The minimum optical phonon frequency of Au3Pt2 (R-3m) was to be brought to 26.94 cm⁻¹, within 0.60 cm⁻¹, by choice of the biaxial strain in the (0001) plane. The runs used MACE-MPA-0 in MACE 0.3.16. Runs were possible only at the following settings: -2, -1, 0, +1 and +2 %.

The search began at 0 %, which gave 29.51 cm⁻¹. The result exceeded the target, but a single run gave no direction. A second run at -1 % gave 26.71 cm⁻¹. This met the target of 26.94 cm⁻¹: at -1 %, the value was 26.71 cm⁻¹, after two runs.